**Locating a specified mean nearest-neighbour distance among crystals that contain oxygen**

Objective: identify which of 13 crystals that contain oxygen has a mean nearest-neighbour distance of 1.9510 Å, within 0.0100 Å. The mean nearest-neighbour distance is calculated with CHGNet 0.3.0 in the chgnet package, one candidate at a time. Known mean atomic mass for all candidates:

```
candidate	mean atomic mass (u)
Sr4MnCuO6 (C2/m)	47.1
SrAl4O7 (C2/c)	25.6
In2MoO6 (P4_2/mnm)	46.8
HfNbV2O8 (P2)	41.8
CdTiO3 (Imma)	41.7
NaLaTaAlO6 (F-43m)	46.6
PbTiO3 (cubic perovskite)	60.6
Sr2TiSnO6 (R-3m)	43.8
SrFeCO2 (P4/mmm)	37.5
Ti2CdNiO6 (R3)	36.3
LaTi2CuO6 (P4/mmm)	39.4
WGeO5 (Pmma)	48.1
SiO2 (P4_12_12)	20.0
```

Guide for crystals that contain oxygen: a higher mean atomic mass mostly means a larger mean nearest-neighbour distance, according to earlier results. The first candidate is PbTiO3, with a mean nearest-neighbour distance of 2.1523 Å. Since the value exceeds the target, Sr4MnCuO6 is chosen next for its lower mean atomic mass of 47.1 u. Result: 2.1355 Å. To bring the value down, a crystal with a lower mean atomic mass is taken: Ti2CdNiO6, at 36.3 u. Its result is 1.9474 Å. With 1.9474 Å, Ti2CdNiO6 meets the target of 1.9510 Å.